## Adjusting biaxial strain in the (0001) plane to reach a target strain normal to the plane in TiTaNb2N4 (P3m1)

For TiTaNb2N4 (P3m1), the biaxial strain in the (0001) plane is varied until the strain normal to the plane comes to 0.842 % within 0.200 %, with each run calculated by PBEsol in the unnamed code. Runs are possible only at the following settings: -3, -1.5, +1.5 and +3 %.

At +3 %, the first result is -1.429 %.

Our value at this stage is too low, and a crystal that is stretched in a plane usually gets thinner across it. The next setting is therefore +1.5 %, with a result of -0.734 %.

From the last two runs, a straight line puts the target at about -1.9 %. Closest to that is -1.5 %, with a result of 0.777 %.

Being within the tolerance, this result concludes the search.